The search covers 13 crystals that contain copper for an elastic constant C12 of 47.7 GPa, within 2.0 GPa. Each candidate is run separately with MACE-MPA-0+D3(BJ) in MACE. Each candidate's volume per atom, taken from earlier calculations:

```
candidate    structure  volume per atom (Å³)
CuSiSbS            R3m                 21.31
Cu2Bi2SeSO2       P4mm                 16.37
Cu3AgO2           R-3m                 13.92
CuAgCl2         P4/mmm                 18.89
MgCu2GeTe4         I-4                 28.08
NaTiCuN2         P-4m2                 13.83
CuSiAsS            R3m                 18.60
CuSbPI            P3m1                 23.23
GaCuS2            R-3m                 18.83
GaCu2BS4           I-4                 15.99
CuSbPCl           P3m1                 19.63
In2CuAgS4        P-4m2                 22.68
Ti2AlCuO6           R3                  9.90
```

Earlier results for crystals that contain copper show that a larger volume per atom mostly goes with a lower elastic constant C12, which guides the choice.

First candidate: Cu2Bi2SeSO2, with an elastic constant C12 of 76.0 GPa. The result is too high. Next comes CuSbPCl, whose volume per atom is larger (19.63 Å³). It gives 34.4 GPa. The linear estimate from the last two results is a volume per atom of about 18.59 Å³. The closest remaining candidate is CuSiAsS, at 18.60 Å³: 68.1 GPa. This is too high. The next candidate should have a larger volume per atom. CuAgCl2, at 18.89 Å³, gives 47.3 GPa. The result meets the target of 47.7 GPa, which ends the search with this crystal.